At what biaxial strain in the (010) plane does the in-plane stress of W3MoSi8 (P2/m) reach 15.1 GPa, within 2.0 GPa? To be settled by r2SCAN calculations in VASP. The available settings are -3, -1.5, +1.5 and +3 %. No runs are possible between or beyond them.

At +1.5 % the result is 8.2 GPa. +3 % next, because the value is too low and more stretching needs more tensile stress. Result: 15.0 GPa. Inside the tolerance, so search finished. Total: two runs.